## Finding the biaxial strain in the (001) plane that gives Al2Ag2SeS3 (C2) a wanted minimum direct gap

We want the minimum direct gap of Al2Ag2SeS3 (C2) to come to 3.50 eV, within 0.01 eV, by changing the biaxial strain in the (001) plane. Calculations with GLLB-SC in GPAW show when it does. The structures themselves were relaxed with PBEsol, not with the method used for the values. Keep in mind that runs can be done at -3, -1.5, 0, +1.5 and +3 % and nowhere in between.

Start with +3 %: the result is 3.20 eV. The first result, taken at an end of the range, was too low. That leaves settings on one side only, so we go on with +1.5 %, which yields 3.29 eV. A linear estimate from the last two runs points to about -2.0 %, so we run at -1.5 %, the closest setting, and get 3.43 eV. Draw a straight line through the last two results: it hits the target near -3.0 %. The nearest setting we can use is -3 %, and it gives 3.50 eV. That is close enough to the target of 3.50 eV, and we are done after four runs.